### Locating a target value of shear modulus among crystals of three elements

Which of 10 crystals of three elements has a shear modulus of 32.69 GPa within 3.00 GPa? To answer this, candidates were calculated one after another using MACE-MPA-0+D3(BJ) as implemented in MACE.

The table below gives the mean nearest-neighbour distance of each candidate, taken from earlier calculations.

```
candidate,mean nearest-neighbour distance (Å)
In2AsP (Ama2),2.576
AlInSe3 (R32),2.581
ZrHf2S6 (C2/m),2.536
Li2MgO2 (P-3m1),1.967
Ca2PtO4 (Pbam),2.132
ZrNiGe (half-Heusler),2.529
Ba2I2O (Cmmm),3.034
ScGa5N6 (R3),1.952
Ga2SbAs (Pmc2_1),2.513
SiSn3C4 (P-43m),2.019
```

Earlier results for crystals of three elements show that those with a larger mean nearest-neighbour distance mostly have a lower shear modulus, and this trend was used to guide the choice of candidates. The first calculation, for SiSn3C4, yields a shear modulus of 65.90 GPa. This is too high, so a crystal with a larger mean nearest-neighbour distance was chosen next: Ga2SbAs, with a mean nearest-neighbour distance of 2.513 Å. It gives 30.66 GPa. Its value matches the target of 32.69 GPa within the tolerance, so this is the crystal being looked for.